Which of these 8 crystals of space group Pmn2_1 has a Debye temperature of 353.2 K, within 6.0 K? We calculate the Debye temperature one candidate at a time, using MACE-MPA-0 in MACE.

The table lists the mean nearest-neighbour distance for each candidate, from earlier calculations.

```
candidate  mean nearest-neighbour distance (Å)
CoPtSiGe                                 2.374
CoPdSi2                                  2.321
RuTeSe                                   2.540
Ni2SiGe                                  2.316
Pt2SiGe                                  2.475
Pd2SiGe                                  2.494
MnCo2WP2                                 2.257
NiRuSi2                                  2.361
```

For crystals of space group Pmn2_1, earlier results show a trend: those with a larger mean nearest-neighbour distance mostly have a lower Debye temperature. The search uses this. The first run is on NiRuSi2. It gives 532.9 K. Too high. We choose RuTeSe, with a larger mean nearest-neighbour distance of 2.540 Å. It gives 350.1 K. This crystal fits the target 353.2 K. The search ends here, after two runs.